**Which of the niobium-doped crystals that contain oxygen reaches the wanted substitution energy**

Among 13 niobium-doped crystals that contain oxygen, which has a substitution energy of 0.657 eV, within 0.100 eV? To find out, we calculated the substitution energy of one candidate at a time with PBEsol in the unnamed plane-wave code.

For each candidate, the distance to the site's neighbours is already known from earlier calculations, as listed below.

| candidate | crystal structure | defect | mean distance to neighbours (Å) |
|---|---|---|---|
| ScV2AgO7 | C2 | Nb-doped, cell of 33 atoms | 1.8572 |
| SrTa2O6 | P4/mmm | Nb-doped, cell of 36 atoms | 1.9829 |
| MoPbO4 | I4_1/a | Nb-doped, cell of 24 atoms | 1.8660 |
| Sr3V2O8 | R-3m | Nb-doped, cell of 26 atoms | 1.8322 |
| TiO2 | I4/m | Nb-doped, cell of 36 atoms | 1.9005 |
| ZrTiO4 | Pmma | Nb-doped, cell of 48 atoms | 1.9905 |
| ScVO4 | I4_1/amd | Nb-doped, cell of 36 atoms | 1.8266 |
| BiVO4 | I4_1/amd | Nb-doped, cell of 36 atoms | 1.8379 |
| WMoO6 | P4mm | Nb-doped, cell of 32 atoms | 1.9297 |
| Zr2HfTiO8 | I-42m | Nb-doped, cell of 60 atoms | 2.1505 |
| LiLaTi2O6 | Pmm2 | Nb-doped, cell of 40 atoms | 1.9698 |
| Zr2HfGeO8 | Pm | Nb-doped, cell of 24 atoms | 1.9767 |
| Ba4Ta2O9 | P6_3/m | Nb-doped, cell of 30 atoms | 1.8812 |

Among niobium-doped crystals that contain oxygen, a larger distance to the site's neighbours mostly goes with a higher substitution energy, according to earlier results. This guides which candidate to try next.

Starting with Nb-doped LiLaTi2O6, we obtain a substitution energy of 1.444 eV. The value lies above the target. A crystal with a smaller distance to the site's neighbours is therefore next: Nb-doped TiO2, whose distance to the site's neighbours is 1.9005 Å. It gives 1.032 eV. The linear estimate based on the last two results is a distance to the site's neighbours of about 1.8374 Å. We therefore calculated Nb-doped BiVO4, whose distance to the site's neighbours of 1.8379 Å is the closest among those left, and obtained -0.183 eV. From the last two results, a straight line suggests a distance to the site's neighbours of about 1.8812 Å. The nearest candidate still available is Nb-doped Ba4Ta2O9, with 1.8812 Å, and its result is 0.567 eV. With this result, the crystal is identified after four runs.